The pressure is sought at which BaSrZr2O6 (Fm-3m) has a band gap of 3.39 eV within 0.01 eV. Each run is a PBEsol calculation in Quantum ESPRESSO 7.5. The accessible settings are limited to 0, 4, 8 and 16 GPa.

A first run at 0 GPa yields 3.23 eV.
With the first run at an extreme setting giving too low a value, the search can continue on one side only. It continues with 4 GPa, which gives 3.28 eV.
The last two runs, joined by a straight line, reach the target at about 12.8 GPa. The run at 16 GPa, the nearest setting, yields 3.39 eV.
The result is within the tolerance, so the search stops here, after three runs.